The question here is at which biaxial strain in the (001) plane the mean nearest-neighbour distance of Ti2N (I4_1/amd) reaches 2.0259 Å, within 0.0008 Å, and we answer it with PBEsol calculations in VASP. What we have to work with is a fixed set of settings, namely -0.75, 0, +0.75 and +1.5 %.

First we try 0 %. That gives 2.0310 Å. That is too high, and from a single run we can't tell which way to move, so the second run goes at +1.5 %. It gives 2.0201 Å. The linear estimate from the last two runs is about +0.70 %. We take +0.75 %, as close as we can get, which gives 2.0255 Å. This lands close enough to 2.0259 Å, so we are done after three runs.

Here are all of those runs again, listed in the order we did them.

```json
[
  {"strain (%)": 0, "mean nearest-neighbour distance (Å)": 2.0310},
  {"strain (%)": 1.5, "mean nearest-neighbour distance (Å)": 2.0201},
  {"strain (%)": 0.75, "mean nearest-neighbour distance (Å)": 2.0255}
]
```